# Which of the point defects in crystals that contain arsenic reaches a target change in volume per atom

The question is which of 9 point defects in crystals that contain arsenic has a change in volume per atom of 2.691 %, within 0.100 %. To answer it, the change in volume per atom is calculated with LDA in VASP, one candidate after the other.

The table lists the distance to the site's neighbours of each candidate, taken from earlier calculations.

```
candidate,crystal structure,defect,mean distance to neighbours (Å)
Al3As2P,P3m1,"Sn-doped, cell of 36 atoms",2.6157
Ga4AsP3,P-4m2,"Pb-doped, cell of 32 atoms",2.6335
AlInAsP,R3m,"Si-doped, cell of 28 atoms",2.3341
GaAs,wurtzite,"P-doped, cell of 36 atoms",2.3603
Ga6AsP2N3,P31m,16.7% Zn,2.1341
AlGaIn4As6,P3m1,"Si-doped, cell of 36 atoms",2.3944
Hf2Ru2AsP,P-6,"Si-doped, cell of 36 atoms",2.6209
GaAlAs2,R3m,"P-doped, cell of 28 atoms",2.3664
GaInSbAs,R3m,"Ge-doped, cell of 28 atoms",2.5057
```

Among point defects in crystals that contain arsenic, a larger distance to the site's neighbours mostly goes with a larger change in volume per atom, according to earlier results. The search uses this to choose the next candidate.

1. The first candidate is Si-doped AlInAsP, and its change in volume per atom comes out as -2.407 %.
2. Too low. A larger distance to the site's neighbours should help, so Si-doped Hf2Ru2AsP (2.6209 Å) comes next and yields -0.198 %.
3. The result lies below the target. The next candidate therefore has a larger distance to the site's neighbours: Pb-doped Ga4AsP3, at 2.6335 Å, which gives 2.732 %.

This crystal meets the target within the tolerance, which ends the search after three runs.